Which of 11 crystals of space group Pm reaches a density of 4.4 g/cm³, within 0.2 g/cm³? To answer this, the density is calculated with PBE in SIESTA, one candidate after another. For all candidates the mean atomic mass is known in advance, as the following table shows.

```
candidate,mean atomic mass (u)
Si2GeSn3N8,43
NiPdPt4Ge3,129
Co2Ag2Si3Ge,61
PdPtSiGe,101
Ni4CuAgSb2,81
ScAl2InN4,34
TaNbP2O10,35
Mg5Zn5Ag2,55
CdHg5Te6,157
In8Sb3N5,85
TiV4RuW2O20,37
```

Previous results for crystals of space group Pm suggest a common trend: where the mean atomic mass is higher, the density is mostly higher as well, and the search draws on this.

1. The first crystal calculated is Ni4CuAgSb2, which gives 9.2 g/cm³.
2. The result is too high, so a candidate with a lower mean atomic mass is needed, and TaNbP2O10, at 35 u, gives 4.4 g/cm³.

This crystal is therefore the one that was sought, and the search ends here.